For SiGe3 (P3m1), the task is to find the biaxial strain in the (0001) plane at which the density equals 4.545 g/cm³ to within 0.020 g/cm³. The runs below are Tersoff calculations done in LAMMPS. Calculations are available at -1.5, 0, +1.5 and +3 % and at no other settings.

As a starting point, we take 0 %. The result is 4.657 g/cm³. We know that stretching a crystal usually lowers its density. With the current value too high, this points to +3 % as the next setting, which gives 4.439 g/cm³. If we draw a straight line through the last two results, it meets the target at roughly +1.5 %. We use the closest setting, +1.5 %, and obtain 4.547 g/cm³. That is close enough to 4.545 g/cm³, and no further runs are needed.

Here is an overview of all the runs, given in the same order as they were made.

\begin{tabular}{lr}
\hline
strain (\%) & density (g/cm³) \\
\hline
0 & 4.657 \\
3 & 4.439 \\
1.5 & 4.547 \\
\hline
\end{tabular}